Using VASP and PBE, we sought the pressure at which the density of VCo2NiSi2 (Pmn2_1) comes to 6.917 g/cm³, with a tolerance of 0.010 g/cm³. Runs are available only at 0, 2, 4 and 6 GPa.

A first calculation at 0 GPa yields 6.719 g/cm³. The current value is too low. Pressure raises the density, so 2 GPa is the next choice, and it gives 6.786 g/cm³. A straight line through the last two runs reaches the target near 5.9 GPa. The nearest available setting, 6 GPa, gives 6.913 g/cm³. That is within tolerance, so no further run is needed. The search took three runs.

The full sequence of runs is given below.

```
pressure (GPa)  density (g/cm³)
0                         6.719
2                         6.786
6                         6.913
```